Calculations with PBE, performed with VASP 6.6.1, are used to establish at which pressure the change in volume per atom of TiH (P4_2/mmc) comes to -5.3 % within 0.2 %. The settings open to calculation are restricted to 2.5, 5, 7.5 and 10 GPa.

The starting point is 10 GPa, for which -6.7 % is found.

The first run was made at the outermost setting available, and the value it gave lies below the target. Only settings on one side therefore remain, and the next run is made at 7.5 GPa, which gives -5.2 %. This value lies within the tolerance of the target, so the search is concluded after two runs.